Picking from films that contain sulfur by electron affinity

Candidates are 10 films that contain sulfur. Want electron affinity at 3.511 eV, within 0.040 eV. HISS in the unnamed plane-wave code, one at a time. Relaxation was done separately, with HSE06. Below is the band gap for every candidate, taken from earlier calculations.

```
candidate,crystal structure,film,band gap (eV)
Mg2CdSeS2(010),Cmc2_1,7.1 Å,3.943
GaAg2BS4(100),I-4,8.2 Å,3.155
ZnAlPS(11-20),R3m,5.7 Å,2.229
Ag3AsS4(100),Pmn2_1,15.5 Å,2.686
BeAg2SnS4(100),I-4,8.4 Å,2.753
Cd3Hg2SeS4(100),I-4m2,6.3 Å,2.173
Zn2Cd2SeS3(11-20),R3m,4.0 Å,3.681
AlAgHg2S4(100),I-42m,8.6 Å,2.931
Ga2In2Te5S(010),Cm,4.2 Å,2.282
Cd2SeS(110),I-42d,8.4 Å,2.807
```

For films that contain sulfur, a larger band gap mostly goes with a smaller electron affinity. That is from earlier results. We use it to pick the next candidate. First candidate: Cd2SeS(110). Electron affinity: 3.949 eV. Too high. Next comes GaAg2BS4(100), whose band gap is larger at 3.155 eV. Its result is 3.627 eV. Over target, so larger band gap next. Candidate Zn2Cd2SeS3(11-20), band gap 3.681 eV. Result: 3.267 eV. Result: none. Wanted a crystal with a band gap between 3.155 eV and 3.681 eV. This follows from the results so far and the rule that guided the search. No remaining candidate has a value there. GaAg2BS4(100) was nearest, at 3.627 eV.